# Finding a specified defect formation energy among point defects in crystals that contain nitrogen

Aim of this experiment: find, among 11 point defects in crystals that contain nitrogen, one with a defect formation energy of 6.887 eV (tolerance 0.200 eV). Method: PET-OMat-S in UPET 0.3.1, one candidate after the other.

Earlier calculations already give the outward shift of the neighbours for every candidate. These values are collected in the following table.

```
candidate    crystal structure                                                                  defect  mean outward shift of neighbours (Å)
TaNbN                     P3m1                                             N vacancy, cell of 26 atoms                                   0.0
HfTiN2                    Pmmn                     N vacancy (next to 2 Hf and 4 Ti), cell of 31 atoms                                   0.1
SiGe5N8                    I-4                              N vacancy (next to 3 Ge), cell of 27 atoms                                  −0.1
Si2Ge3SnN8                  Pm                       Sn-on-Ge antisite (site 3 of 3), cell of 28 atoms                                   0.1
Al3Ga2In3N8               P3m1                       Ga-on-In antisite (site 1 of 3), cell of 48 atoms                                  −0.2
ScAlN2                   P-6m2                     N vacancy (next to 2 Al and 3 Sc), cell of 47 atoms                                   0.0
Al2Ga3InN6                P3m1                              Ga vacancy (site 3 of 3), cell of 35 atoms                                   0.2
Nb4CN3                   P-3m1                               N vacancy (site 2 of 2), cell of 31 atoms                                   0.0
NbMo3CN3                  P3m1                               N vacancy (site 1 of 3), cell of 31 atoms                                   0.0
HfTi3CN3                   R3m  Hf vacancy, +4.5% biaxial strain in the (0001) plane, cell of 31 atoms                                   0.1
SiGe2Sn3N8                C2/m                       Si-on-Sn antisite (6-fold site), cell of 28 atoms                                  −0.2
```

For point defects in crystals that contain nitrogen, earlier results indicate that the defect formation energy is mostly higher when the outward shift of the neighbours is larger. The next candidate is chosen with this in mind.

We begin with the Si-on-Sn antisite in SiGe2Sn3N8. Result: −2.561 eV.

Too low. The next candidate should have a larger outward shift of the neighbours, so we take the Ga vacancy in Al2Ga3InN6, whose outward shift of the neighbours is 0.2 Å. Result: 6.900 eV.

This value matches the target of 6.887 eV, so the crystal is the one sought, and we stop here.